## Finding a crystal with a chosen volume per atom among crystals of space group I-4m2

This section searches 9 crystals of space group I-4m2 for a volume per atom of 12.1 Å³, with a tolerance of 0.5 Å³. The volume per atom is calculated for each candidate in turn, with PBE+D4 in CP2K 2026.2. Below, each candidate is listed with its mean atomic mass, which is known beforehand.

| candidate | mean atomic mass (u) |
|---|---|
| Zn2CdO3 | 48.53 |
| Zn8Te4SeS3 | 75.54 |
| AlGa2As2N | 55.05 |
| AlGa2Sb2P | 73.49 |
| GaIn2SbAs2 | 95.16 |
| GaIn2As2N | 77.20 |
| MgZn2S3 | 41.87 |
| Zn8Te4Se3S | 81.40 |
| MgZn2O3 | 33.84 |

For crystals of space group I-4m2, earlier results suggest that the volume per atom is mostly larger where the mean atomic mass is higher. The choice of candidates follows this trend.

The search starts with MgZn2S3, whose volume per atom comes out as 20.6 Å³. Since the value is too high, the search turns to a lower mean atomic mass, choosing MgZn2O3 (33.84 u). It gives 12.2 Å³. Since the value is within the tolerance, this crystal is the answer, and no further crystals need to be checked.